This report tracks a search: we vary the biaxial strain in the (110) plane for NaMnBi (P4/nmm) until its minimum direct gap reaches 0.926 eV within 0.008 eV, calculating with r2SCAN in VASP 6.6.1. At present the workflow accepts just the settings -1.5, -0.75, 0, +0.75 and +1.5 %.

We start at 0 % and get 0.890 eV.

We are below the target, but one result cannot show the direction. A second run at -0.75 % gives 0.930 eV. This is within the tolerance, so the search ends.